We sought, among 12 crystals of two elements, a crystal with a minimum direct gap of 0.98 eV, within 0.20 eV. The minimum direct gap was calculated for one candidate at a time with r2SCAN in GPAW 26.7.0. All calculations used structures that had been relaxed beforehand with PBE.

Known values of mean atomic mass for the candidates are collected in the table below.

| candidate | mean atomic mass (u) |
|---|---|
| LiP5 (Pna2_1) | 26.97 |
| InTe (I4/mcm) | 121.21 |
| CdSe (wurtzite) | 95.69 |
| SiC (wurtzite) | 20.05 |
| SiGe2 (P3m1) | 57.78 |
| ZrO2 (I4_1/amd) | 41.07 |
| SiGe3 (P3m1) | 61.49 |
| BiF3 (Pnma) | 66.49 |
| Y2O3 (P-3m1) | 45.16 |
| ZnO (P6_422) | 40.69 |
| InSe (I4/mcm) | 96.90 |
| Rb3Bi (P6_3/mmc) | 116.35 |

The choice of the next candidate draws on earlier results for crystals of two elements, in which a higher mean atomic mass was mostly accompanied by a smaller minimum direct gap.

The first calculation, for LiP5, yields a minimum direct gap of 1.54 eV. As the result exceeds the target, we turned to ZrO2, whose mean atomic mass is higher (41.07 u). The calculated value is 4.66 eV. The result for ZrO2 moved away from the target, contrary to the rule of thumb, so the mean atomic mass is evidently not the only factor. Since the result is too high, a candidate with a higher mean atomic mass was selected, namely InSe (96.90 u), which gives 0.28 eV. Joining the last two points by a straight line suggests a mean atomic mass of roughly 87.98 u. We therefore calculated CdSe (95.69 u), the closest of those left, obtaining 1.00 eV. This is the crystal sought, identified after four runs.